# Finding a crystal with a chosen minimum direct gap among crystals of three elements

Using HSEsol in VASP, we calculate the minimum direct gap of 9 crystals of three elements one after the other until one of them comes within 0.07 eV of 2.37 eV. All structures used here were first relaxed with rVV10.

We start from the known mean atomic mass of each candidate, listed here.

```
candidate	structure	mean atomic mass (u)
W2Te3Se	P3m1	138.24
GeBi2Te4	R-3m	143.00
GeSnF4	P2_1	44.56
W3MoSe8	P-6m2	106.60
HfSeS	P3m1	96.51
Ge2As2Te5	P-3m1	103.68
WMoTe4	Cm	131.70
Sc2Ge2Te5	P-3m1	97.02
SnSb2Te4	R-3m	124.66
```

In crystals of three elements, as earlier results show, the minimum direct gap mostly decreases as the mean atomic mass becomes higher. This served as our guide in the search.

First we calculate W2Te3Se and obtain 1.17 eV. To bring the value up, we take W3MoSe8, which has a lower mean atomic mass (106.60 u). This gives 1.66 eV. The result is below the target. We therefore pick HfSeS, whose mean atomic mass is lower at 96.51 u, and obtain 2.36 eV. This is the crystal we were looking for, so the search ends here.